# Setting the lattice parameter a of KCl (rock salt) by variation of share of K replaced by Tl

The question is at which share of K replaced by Tl the lattice parameter a of KCl (rock salt) reaches 6.4191 Å, within 0.0070 Å. Calculations with PBE in VASP are used to answer it. It should be recorded that runs were possible at 0, 25, 50 and 100 % and at no other settings.

The first run, at 100 %, gave 6.5283 Å.

Because the first run was made at the extreme setting and its result was too high, the search can proceed in one direction only. The run at 25 % followed and gave 6.4198 Å. This result falls within the accepted tolerance around the target of 6.4191 Å. No further setting was tested.